Using UPET with PET-OMAD-S, minimum optical phonon frequency is calculated candidate by candidate to find which of 14 crystals of space group P-3m1 reaches 62.9 cm⁻¹ within 5.0 cm⁻¹.

Earlier calculations give the volume per atom of each candidate, as listed below.

| candidate | volume per atom (Å³) |
|---|---|
| KInBr2 | 34.96 |
| ZnGa2Pt | 17.39 |
| YAl2Si2 | 19.59 |
| ScInN2 | 11.85 |
| Ta5NbC6 | 10.96 |
| Na2LiF3 | 11.01 |
| TiMoN2 | 9.61 |
| SiC | 10.63 |
| Al2CuAg | 16.76 |
| Al2GaN3 | 8.67 |
| Ga3Pt2 | 16.27 |
| KLiCu2Te2 | 22.51 |
| Cd3SeS2 | 20.59 |
| SrZn2As2 | 21.83 |

Earlier results for crystals of space group P-3m1 indicate that those with a larger volume per atom mostly have a lower minimum optical phonon frequency, which is used to guide the search.

The first candidate, Al2CuAg, gives a minimum optical phonon frequency of 106.7 cm⁻¹. A larger volume per atom is needed, and KLiCu2Te2 (22.51 Å³) is calculated next, returning 31.8 cm⁻¹. Linear estimation from the latest pair suggests a volume per atom near 20.12 Å³, so Cd3SeS2 (20.59 Å³) is next, yielding 59.6 cm⁻¹. This crystal is the one sought, and the search ends after three runs.